The minimum direct gap of GaInO3 (R32) should reach 1.3 eV, within 0.1 eV. The biaxial strain in the (10-10) plane needed for this is found by PBEsol calculations in VASP. Calculations are available only at -1.5, 0, +1.5 and +3 %.

A first run at 0 % gives 1.8 eV.

Too high, and the direction is not yet known. A probe at +3 % gives 1.4 eV.

The result meets the target of 1.3 eV within tolerance, so the search stops here, after two runs.